# How the volume per atom of RuSi (P2_13) depends on strain along [001] under uniaxial stress

For RuSi (P2_13), I searched for the strain along [001] under uniaxial stress that gives a volume per atom of 13.34 Å³, within 0.01 Å³. The runs used PBE in GPAW. The runs are limited to -0.75, 0, +0.75 and +1.5 %.

Starting at 0 %, I got 13.31 Å³.

The current value is too low. The relevant fact here is that stretching a crystal usually gives it more volume. Following it, the next setting is +0.75 %. That run gives 13.34 Å³.

This is close enough to 13.34 Å³. The search ends after two runs.